A crystal of specified maximum gap near the Fermi level from point defects in crystals that contain aluminium

Target: a maximum gap near the Fermi level of 3.63 eV within 0.10 eV, among 9 point defects in crystals that contain aluminium. Each candidate is calculated in turn with PBEsol in VASP.

Earlier calculations give the following values of distance to the site's neighbours for the candidates:

```
candidate,crystal structure,defect,mean distance to neighbours (Å)
AlInAs2,Cm,"Ti-doped, cell of 24 atoms",2.48
AlGaS3,R-3,12.5% Si,2.40
HgAl2Se4,C2,"25% Sn, +3% biaxial strain in the (110) plane",2.70
GaAlN2,Cm,"In-doped, cell of 36 atoms",2.11
Al2GaInP4,P3m1,6.25% Si,2.42
AlBN2,P3m1,"5.56% C, −1% biaxial strain in the (0001) plane",1.77
LaAl2BiO6,R32,"Zr-doped, cell of 40 atoms",2.20
Al2Ga2SbAs3,P-4m2,"Si-doped, cell of 32 atoms",2.45
AlGaO3,R32,"Cl-doped, cell of 40 atoms",2.26
```

In earlier results for point defects in crystals that contain aluminium, the maximum gap near the Fermi level is mostly smaller where the distance to the site's neighbours is larger. Candidates are chosen accordingly.

Starting with In-doped GaAlN2 gives 2.55 eV. To bring the value up, AlBN2 with 5.56% C with a smaller distance to the site's neighbours (1.77 Å) is calculated next: 3.57 eV. This crystal meets the target 3.63 eV within the tolerance and ends the search after two runs.